To find the share of S replaced by Se that brings the volume per atom of MgS (rock salt) to 17.87 Å³ within 0.20 Å³, a series of PBE calculations was run in Quantum ESPRESSO. Calculations are, however, available only at 0, 50, 75 and 100 %, so the answer must be drawn from these settings alone.

Starting at 100 %, one obtains 20.89 Å³. At the extreme setting tried first, the value came out too high. This leaves only the settings on one side of it, and of these 75 % is the next to be tried, yielding 20.15 Å³. Since the previous step fell short, the setting is advanced to 50 %, where the result is 19.40 Å³. The last step went in the right direction but not far enough, so the next run is at 0 %, further on. It gives 17.86 Å³. This falls within the tolerance, and the search concludes after four runs. Interpolation indicates that exactly 17.87 Å³ lies at about 0.3 %.